Our aim is to find the strain along [100] under uniaxial stress at which FeCoNi2B4 (Pm) has a uniaxial stress of -9.25 GPa, within 1.00 GPa. To this end we carry out a series of MACE-MPA-0 calculations in MACE. We should keep in mind that runs are possible only at -3, -1.5, +1.5 and +3 %.

The first run, at -3 %, gives -11.93 GPa. To correct a value that is too low, we use the fact that more stretching needs more tensile stress. It points to +1.5 % as the next setting, for which we find 4.57 GPa. With the target enclosed by the runs at -3 % and +1.5 %, we choose -1.5 %, which lies between them, and the calculation gives -5.59 GPa. The target of -9.25 GPa falls between the results for -3 % and -1.5 %, two adjacent settings, and neither is close enough to count. We therefore report the closer one, -3 %, with -11.93 GPa, and note that a linear estimate puts the target at about -2.4 %.